We looked for a crystal among 11 films that contain aluminium whose band gap is 0.78 eV, with a tolerance of 0.05 eV. Each candidate was calculated in turn with PBE in VASP. Earlier calculations give us the mean nearest-neighbour distance of each candidate, listed in the following table.

```
candidate	crystal structure	film	mean nearest-neighbour distance (Å)
AlIn2P3(11-20)	P3m1	6.2 Å	2.45
AlNiCu2(11-20)	P3m1	5.3 Å	2.42
Al2Ga3InN6(100)	–	10 Å, In at the surface	1.91
AlGa2Sb3(100)	Imm2	8.8 Å	2.68
Al3In2Sb4As(11-20)	R3m	6.7 Å	2.67
Al2Ga2InAs5(11-20)	R3m	6.2 Å	2.49
Al4SbAs2P(11-20)	R3m	8.2 Å	2.45
Al2In3P5(110)	–	10 Å, Al at the surface	2.57
AlGa5P6(010)	Cm	17.5 Å	2.37
AlAgRhRu(110)	F-43m	8.7 Å	2.60
Al3PtIr(11-20)	P3m1	6.3 Å	2.50
```

Previous results for films that contain aluminium suggest that the mean nearest-neighbour distance and the band gap tend to move in opposite directions: a larger mean nearest-neighbour distance mostly means a smaller band gap. We let this guide our choice.

First we calculated Al3In2Sb4As(11-20): 0.26 eV.

That falls short of the target. Moving to a smaller mean nearest-neighbour distance, we tried AlIn2P3(11-20) at 2.45 Å, which gives 0.77 eV.

Since this is within the tolerance of the target, we can stop here.